### Using the biaxial strain in the (001) plane to reach a given density for Cu2ZnSnS4 (I-4)

Using UPET with PET-OMAD-S, we search for the biaxial strain in the (001) plane at which the density of Cu2ZnSnS4 (I-4) equals 4.635 g/cm³ within 0.005 g/cm³. The runs are restricted to 0, +1.2, +2.4 and +3.6 %, and no other settings can be used.

The first run, at 0 %, gives 4.701 g/cm³. Our value is too high. It is known that stretching a crystal usually lowers its density, so the search continues with +2.4 %. This gives 4.636 g/cm³. That is within the tolerance, so the search finishes after two runs.